# Density among crystals of the WC type that contain molybdenum

Calculations with PET-OMAD-S in UPET 0.3.1 are made, one candidate after another, to find which of 10 crystals of the WC type that contain molybdenum reaches a density of 16.260 g/cm³ within 0.300 g/cm³.

The candidates, together with their known mean atomic mass, are as follows:

```
candidate,mean atomic mass (u)
OsMo,143
MoGe,84
IrMo,144
MoN,55
MoB,53
MoC,54
MoSb,109
RuMo,99
RhMo,99
MoP,63
```

Among crystals of the WC type that contain molybdenum, a higher mean atomic mass has generally gone together with a higher density in earlier results, and the search makes use of this.

The first calculation concerns MoN, and the result is 9.228 g/cm³.

The value lies below the target. The search therefore turns to OsMo, whose mean atomic mass of 143 u is higher, and obtains 16.323 g/cm³.

Since this result is within the tolerance, the crystal in question is the one looked for.